Searching among crystals that contain niobium for a target formation energy

The question in this section is which of 12 crystals that contain niobium has a formation energy of -2.345 eV/atom, to within 0.080 eV/atom. The formation energy was calculated one candidate at a time with PBEsol in Quantum ESPRESSO 7.5. The following table lists the known mean atomic mass of each candidate.

```
candidate,structure,mean atomic mass (u)
ZrNbPb2O6,P4/m,69.5
HfNb2N3,I4/mmm,67.7
NbGaSe2O2,Cmmm,58.8
NbNi3,I4/mmm,67.2
Nb2CrN3,P-6m2,46.6
HfTiTa4Nb2C8,P-1,77.0
Y3NbO7,Cmcm,42.9
Ti3NbC4,Pm-3m,35.6
TaNb4As5,C2/m,92.7
CaLiNbSnO6,F-43m,35.5
TaNbP2,Pmma,84.0
ZrNb2N3,I4/mmm,53.2
```

Among crystals that contain niobium, previous results show that the formation energy is mostly higher where the mean atomic mass is higher, so the choice was guided by the mean atomic mass.

The search started with NbNi3, giving a formation energy of -0.316 eV/atom. Since the result is too high, I moved to CaLiNbSnO6, whose mean atomic mass is lower at 35.5 u, and this gives -2.342 eV/atom. The result is within the tolerance of the target, which means this is the crystal being looked for. The search took two runs.